Matching a target formation energy within crystals that contain niobium

Goal: among 15 crystals that contain niobium, one with a formation energy of −0.736 eV/atom, within 0.100 eV/atom. Candidates run one by one with PBEsol in VASP.

Earlier calculations give the mean nearest-neighbour distance of each candidate:

| candidate | structure | mean nearest-neighbour distance (Å) |
|---|---|---|
| TaNbSe5 | Amm2 | 2.49 |
| BaNbIr6Si4 | P6/mmm | 2.53 |
| Nb6C5N | P-31m | 2.21 |
| Li2NbBiSe6 | P4/m | 2.65 |
| NbWMoO9 | P4mm | 1.86 |
| LiNb2AgO6 | R3 | 1.96 |
| HfNb2N3 | Immm | 2.18 |
| TiNbPb2O6 | P4/mmm | 2.13 |
| Hf2NbGeO8 | Amm2 | 2.00 |
| CaNbO3 | R-3c | 2.09 |
| NbCuSe3 | C2/m | 2.36 |
| ZrHfTiNbO8 | Pmmm | 2.03 |
| NbMoC | P4/nmm | 2.10 |
| Li4TaNb3O12 | R3 | 1.92 |
| CsScNb2O7 | P4/mmm | 2.08 |

For crystals that contain niobium, earlier results link a larger mean nearest-neighbour distance mostly to a higher formation energy, which guides the next choice.

The first candidate, CsScNb2O7, gives −2.686 eV/atom.

The result is too low, so TaNbSe5 follows, its mean nearest-neighbour distance larger at 2.49 Å. Result −0.375 eV/atom.

The last two results, joined by a straight line, reach the target at a mean nearest-neighbour distance of approximately 2.43 Å. The next candidate is therefore NbCuSe3 (2.36 Å), giving −0.367 eV/atom.

The result for NbCuSe3 goes the wrong way. Mean nearest-neighbour distance does not decide everything. Search goes on. To bring the result down, Nb6C5N was tried, having a smaller mean nearest-neighbour distance of 2.21 Å. It gives −0.691 eV/atom.

It is within tolerance, so this is the crystal sought.